### Finding the thickness of a film with (110) faces that gives Mg3BN3 (P4/mmm) the right band gap

At what thickness of a film with (110) faces does Mg3BN3 (P4/mmm) arrive at a band gap of 1.333 eV, give or take 0.030 eV? The search below answers this with SCAN+rVV10 calculations in VASP 6.6.1. All values refer to crystal structures that were relaxed beforehand with HSE06. Runs are available at 4.4, 6.5, 8.7 and 10.9 Å and at no other settings.

The first run, at 6.5 Å, gives 0.966 eV. Since the value is too low and the direction is not yet known, a second run is made at 8.7 Å. It yields 0.929 eV.

The step took the value further from the target. Trying the other side, at 4.4 Å, gives 1.339 eV. This is within the tolerance of the target value, so no further runs are needed.